The task is to find the pressure at which CoNiPt2Si4 (Pm) has a volume per atom of 13.504 Å³, to within 0.020 Å³. Calculations with rev-vdW-DF2, performed in CP2K 2026.2, provide the answer. Calculations can be carried out only at the following settings: 0, 1.5, 3 and 6 GPa.

The run at 0 GPa serves as a starting point and gives 13.607 Å³. Because the current value is too high and pressure lowers the volume per atom, the setting is moved accordingly. The run at 1.5 GPa gives 13.498 Å³. The result falls within the tolerance, and the search stops after two runs. Exactly 13.504 Å³ would be expected at about 1.42 GPa, by interpolation between the runs.